## Biaxial strain in the (001) plane as a control parameter for the density of Ge3Sn3N8 (Pm)

The biaxial strain in the (001) plane at which the density of Ge3Sn3N8 (Pm) reaches 5.627 g/cm³, within 0.010 g/cm³, was determined from PBEsol calculations performed with GPAW. No runs are possible at settings other than 0, +0.75, +1.5 and +2.25 %.

The search was started at +2.25 %, where 5.562 g/cm³ was found. The value obtained so far was too low. Since stretching a crystal usually lowers its density, the search moved to +0.75 %, which gave 5.659 g/cm³. Linear estimation from the last two runs gives approximately +1.24 %. The calculation was therefore performed at +1.5 %, the nearest setting available, and gave 5.609 g/cm³. No setting was found that meets the tolerance. The results for +0.75 % and +1.5 %, two neighbouring settings, lie on either side of 5.627 g/cm³. With 5.609 g/cm³, +1.5 % comes closest. Interpolating linearly between the two results gives an estimate of about +1.23 %.

The table below gives all of the preceding runs, arranged in the order of their execution.

```
strain (%),density (g/cm³)
2.25,5.562
0.75,5.659
1.5,5.609
```